The aim here is to find the biaxial strain in the (001) plane at which Zn4Ni3Cu (I4/mmm) attains a density of 8.475 g/cm³, to within 0.004 g/cm³. The density is computed with PET-OMat-S in UPET 0.3.1. No settings other than -0.8, 0, +0.8 and +1.6 % were considered in the runs.

Starting at 0 %, the result is 8.508 g/cm³. The current value is too high, and the physics offers a clear guide here: stretching a crystal usually lowers its density. Following this, the search turns to +1.6 %, where the value is 8.452 g/cm³. Fitting a straight line to the last two results gives an estimate of about +0.94 %. The nearest available choice is +0.8 %, where the calculation returns 8.475 g/cm³. With the result now inside the tolerance, the search ends. It required three runs in all.